Question: which of 13 crystals of space group C2/c reaches a minimum direct gap of 6.774 eV, within 0.200 eV? Candidates are taken one by one and calculated with HSE06@PBE in GPAW 26.7.0. Structural relaxation was done first, with r2SCAN, and the calculations here were run on the resulting structures. Below, the candidates are listed with their known mean atomic masses.

```
candidate  mean atomic mass (u)
K2Sn2Se5                   78.9
BaSe2                      98.4
SiGe                       50.4
ZnSi2SnO6                  33.6
Al2SiO5                    20.3
K2P4S7                     32.8
MgSiO3                     20.1
NaMgBO3                    17.7
NaAlSi2O6                  20.2
NaSbS2                     52.2
YTaO4                      55.6
K2CO3                      23.0
Ta2O5                      63.1
```

The choice is guided by a trend seen earlier for crystals of space group C2/c. Those with a higher mean atomic mass mostly show a smaller minimum direct gap.

First calculated: YTaO4, giving 6.155 eV.

The value falls short, so the next choice is SiGe, with a lower mean atomic mass of 50.4 u. It comes out at 1.204 eV.

Contrary to the rule of thumb, SiGe lands further from the target. The mean atomic mass is clearly not all that counts. We continue. Since the value lies below the target, we take MgSiO3, whose mean atomic mass is lower at 20.1 u. Its result is 6.761 eV.

Since this lies within the tolerance, the search ends with this crystal.